We look for a maximum zone-centre phonon frequency without LO shift of 382.6 cm⁻¹, within 9.0 cm⁻¹, among 12 crystals that contain antimony. Each candidate is calculated separately. The method is LDA, the program CP2K. The bulk modulus of every candidate is known from earlier calculations. Here they are.

```
candidate,structure,bulk modulus (GPa)
InSbAsN,P3m1,76
Al2Ga2SbP3,Pm,79
Al2In2SbP3,Pm,68
Al2GaSb2As,Cm,62
Zn2SbI,P3m1,35
Al2SbAs,Pmn2_1,64
ScSbO4,I4_1/amd,161
SbAsSe3,R3m,50
Ga4Sb2AsP,I-4,67
Al2SbAs,P-4m2,64
InSb,wurtzite,46
In4Sb3P,P-43m,51
```

Earlier results for crystals that contain antimony show a pattern. Those with a higher bulk modulus mostly have a higher maximum zone-centre phonon frequency without LO shift. We use this to choose the next candidate.

1. The first candidate is Al2GaSb2As. Its maximum zone-centre phonon frequency without LO shift comes out as 347.5 cm⁻¹.
2. The value is below the target. Next comes Ga4Sb2AsP, whose bulk modulus is higher at 67 GPa. The result is 349.8 cm⁻¹.
3. The result is too low. A crystal with a higher bulk modulus should help. We choose Al2In2SbP3, at 68 GPa, and get 380.6 cm⁻¹.

The result is close enough to 382.6 cm⁻¹, and the search stops here.